Among 10 crystals that contain hafnium, one with a Debye temperature of 340 K, within 10 K, is sought. Candidates are calculated one at a time with SevenNet-0 in SevenNet 0.13.0. The table lists the volume per atom of each candidate from earlier calculations.

```
candidate	structure	volume per atom (Å³)
HfSnS4	R-3m	21.14
Zr2HfWSi4	Pm	16.76
ZrHfN2	C2	12.00
Zr2Hf3N5	C2/m	11.94
Mg4HfTiO8	P222_1	11.52
Zr3HfN4	C2/m	12.15
HfTiN2	Cm	10.75
Li2HfWO6	R3	11.06
Hf3VO8	Cm	14.13
CsKHfH6O6	R3	12.22
```

For crystals that contain hafnium, earlier results link a larger volume per atom to lower values of Debye temperature in most cases, which guides the choice of candidate. For HfSnS4, the first candidate, the Debye temperature is 227 K. That is too low, so a crystal with a smaller volume per atom comes next: Zr2HfWSi4, with 16.76 Å³. It gives 327 K. The value is too low, so Hf3VO8 is tried next for its smaller volume per atom of 14.13 Å³. It gives 351 K. Of all three runs, the one closest to the goal was that of Hf3VO8, at 351 K. By the results so far and the guiding rule, the crystal sought should have a volume per atom between 14.13 Å³ and 16.76 Å³, yet no candidate still untried lies there, and the search ends.